### Reaching a chosen mean nearest-neighbour distance in AlGaSbAs (R3m) by adjusting biaxial strain in the (0001) plane

For AlGaSbAs (R3m), we search for the biaxial strain in the (0001) plane that yields a mean nearest-neighbour distance of 2.5341 Å, allowing a deviation of 0.0030 Å. Each trial is a calculation with PBEsol in the unnamed plane-wave code. Runs can be made at -3, -1.5, 0, +1.5 and +3 %, but not at values in between or beyond these.

The search opens with a run at 0 %, and the result is 2.5060 Å. The result up to this point is too low. It is known that stretching a crystal usually moves its atoms apart, so the setting has to be shifted accordingly, and with +3 % the calculation gives 2.5356 Å. Since this is within the tolerance, no further runs are needed, and the search ends after two runs. If we interpolate between the calculated points, the value of exactly 2.5341 Å corresponds to roughly +2.85 %.